Which of 14 crystals of four elements has a minimum direct gap of 3.6 eV, within 0.2 eV? The minimum direct gap is calculated for one candidate at a time, with PBE0@PBE in GPAW. The structures were relaxed beforehand with LDA, a different method. The mean atomic mass of each candidate is already known:

| candidate | mean atomic mass (u) |
|---|---|
| Na2TaNbO6 (P4/mmm) | 42 |
| BaSrZr2O6 (P4/mmm) | 50 |
| ZnCdTeSe (Pmm2) | 96 |
| LiYS2O8 (Amm2) | 24 |
| SrCaHf2O6 (Imm2) | 58 |
| Al2GaInP4 (Pm) | 45 |
| Zn5CdHg2Te8 (Pm) | 116 |
| RbKIBr (R3m) | 83 |
| Y2HfSiO7 (Cm) | 45 |
| BaBiClO2 (Cmcm) | 83 |
| HfSi4GeN8 (R3m) | 34 |
| TaPb2BiO6 (I4/m) | 90 |
| Cs2KYF6 (Fm-3m) | 51 |
| Zn5CdHg2Se8 (Pm) | 92 |

We can use a trend here. Earlier results for crystals of four elements show that the minimum direct gap is mostly smaller where the mean atomic mass is higher. This points to the next candidate. We start with Na2TaNbO6. The result is 4.6 eV. That is too high. So a crystal with a higher mean atomic mass comes next: BaSrZr2O6, whose mean atomic mass is 50 u. It gives 6.2 eV. This goes against the rule of thumb. BaSrZr2O6 moved the result away from the target. Other factors matter besides mean atomic mass. The search continues. We need to come down, so we try a higher mean atomic mass: BaBiClO2 at 83 u, which gives 5.3 eV. Above target, so the search turns to a higher mean atomic mass. ZnCdTeSe has 96 u and gives 2.1 eV. Draw a straight line through the last two results. It reaches the target near a mean atomic mass of 90 u. The closest remaining candidate is TaPb2BiO6 (90 u), which gives 3.5 eV. Close enough. This is the crystal with a result near 3.6 eV, and no more candidates are needed.